A lattice parameter a of 4.010 Å, within 0.003 Å, is targeted for PdTe2 (CdI2 type) by varying the pressure. All runs were made in GPAW with PBEsol. Apart from 0, 1.5, 3 and 6 GPa, no settings are accessible to the runs.

The first run, at 0 GPa, gives 4.028 Å.

The value so far is too high. Since pressure usually shortens the lattice parameters, the next run uses 1.5 GPa, which gives 4.009 Å.

The result is close enough to the target of 4.010 Å, and two runs were needed in total.